# Finding the biaxial strain in the (0001) plane that gives In2Ni3PBr (R3m) the wanted strain normal to the plane

Using PBEsol in CP2K 2026.2, I vary the biaxial strain in the (0001) plane until the strain normal to the plane of In2Ni3PBr (R3m) is −1.450 % to within 0.100 %. I can only run the calculations at -2, -1, +1 and +2 %.

The first run, at −1 %, gives 0.765 %. Result is too high. From physics, a crystal that is stretched in a plane usually gets thinner across it. Next I ran +1 %, and it gave −0.715 %. A straight line through the last two runs reaches the target at about +2.0 %. The nearest setting available is +2 %, which gives −1.400 %. This one is within tolerance: −1.400 % at +2 %, after three runs.